Among 8 crystals of space group R3m that contain phosphorus, we look for one with an elastic constant C33 of 113 GPa within 1 GPa. PET-OMat-S calculations in UPET handle one candidate after the other.

Earlier calculations give the formation energy of each candidate, listed below.

| candidate | formation energy (eV/atom) |
|---|---|
| AlIn4As2P3 | −0.2670 |
| AlIn6As3P4 | −0.2594 |
| In4SbAs2P | −0.1740 |
| Al3In2Sb4P | −0.1368 |
| In5As2P3 | −0.2248 |
| Ga7As5P2 | −0.3487 |
| ZnPtP2 | −0.1559 |
| In4BSb2P3 | 0.1959 |

Earlier results for crystals of space group R3m that contain phosphorus show that those with a higher formation energy mostly have a lower elastic constant C33. This guides the choice among the candidates.

We start with ZnPtP2, whose elastic constant C33 comes out as 109 GPa.

The result falls short of the target. We pick In5As2P3, with a lower formation energy of −0.2248 eV/atom, and obtain 105 GPa.

With In5As2P3, the value moves away from the target, which shows that the formation energy is not the only factor at work. To raise the value, the next candidate is Ga7As5P2, with a lower formation energy of −0.3487 eV/atom. It gives 134 GPa.

A straight line through the last two results puts the target at a formation energy of about −0.2590 eV/atom. Among the remaining candidates, AlIn6As3P4 comes nearest (−0.2594 eV/atom), and it gives 112 GPa.

This is the crystal the search looks for, so the search stops.